Which of the crystals of space group Amm2 has the wanted longitudinal speed of sound

Which of 13 crystals of space group Amm2 has a longitudinal speed of sound of 5.04 km/s, within 0.20 km/s? To find out, I calculated the longitudinal speed of sound with PET-OMat-S in UPET 0.3.1 for one candidate after another. I already had the mean atomic mass of each candidate. The list follows.

| candidate | mean atomic mass (u) |
|---|---|
| Al3NiCuRh | 51.02 |
| Ge3Pb4C | 132.34 |
| TaWMo2N4 | 76.59 |
| Sc2Zr4GaTe2 | 86.64 |
| TaWMoP3 | 92.28 |
| ZnCdCu4Pb2Te8 | 116.70 |
| Cu5RhMo2 | 76.57 |
| VWB2 | 64.10 |
| NiAgPdSn | 97.92 |
| RhRu11 | 101.22 |
| Co3Ni3W2 | 90.07 |
| TaW2MoP4 | 96.06 |
| In12FeOs3 | 125.27 |

For crystals of space group Amm2, the earlier data suggest a pattern: the mean atomic mass and the longitudinal speed of sound mostly move in opposite directions. So when I needed a lower longitudinal speed of sound, I looked at candidates with a higher mean atomic mass. The first candidate was Al3NiCuRh. Its longitudinal speed of sound came out as 6.02 km/s. Since the result was too high, the next candidate needed a higher mean atomic mass. I chose VWB2, with 64.10 u, and got 7.26 km/s. Here VWB2 went the wrong way, contrary to the rule of thumb. Clearly more than the mean atomic mass matters, and I went on from there. Since the result was too high, the next candidate needed a higher mean atomic mass. I chose NiAgPdSn, with 97.92 u, and got 3.89 km/s. A straight line through the last two results puts the target at a mean atomic mass of about 86.38 u. Of the candidates left, Sc2Zr4GaTe2 comes nearest with 86.64 u, and it gave 4.95 km/s. Since this result is within the tolerance, I stopped here. This is the crystal the search was for.